# The minimum direct gap of BaTiO3 (P4mm) as a function of biaxial strain in the (100) plane

At which biaxial strain in the (100) plane the minimum direct gap of BaTiO3 (P4mm) reaches 2.61 eV, within 0.01 eV, is determined below by a series of LAK calculations in VASP. The available runs are restricted to the settings -3, -1.5, 0, +1.5 and +3 %.

A first calculation at 0 % gives 2.76 eV. The result lies above the target. To establish the direction, a second calculation is carried out at +3 %, which yields 2.82 eV. The last step led away from the target, so the search turns to the other side, at -1.5 %, which yields 2.72 eV. The direction of the last step was correct, but the target was not reached. Continuing to -3 % gives 2.61 eV. This lies within the tolerance, and the search is complete after four runs.

For reference, the complete sequence of runs is tabulated below.

\begin{tabular}{lr}
\hline
strain (\%) & minimum direct gap (eV) \\
\hline
0 & 2.76 \\
3 & 2.82 \\
-1.5 & 2.72 \\
-3 & 2.61 \\
\hline
\end{tabular}